The question for KScZr2O6 (Amm2) is this: at which pressure does its lattice parameter c come to 5.818 Å, within 0.020 Å? Calculations with PBEsol in the unnamed code will tell us. The only settings at which we can run the calculation are 0, 4, 8 and 16 GPa.

The search opens with a run at 0 GPa, which gives 5.979 Å.

So far the result is too high. Physics tells us that pressure usually shortens the lattice parameters, and following that hint we move to 4 GPa, where the value comes out at 5.889 Å.

If we draw a straight line through the last two results, it meets the target at roughly 7.2 GPa. We therefore run at 8 GPa, the closest setting available, and obtain 5.811 Å.

The result therefore lies close enough to the target of 5.818 Å, and we stop after three runs.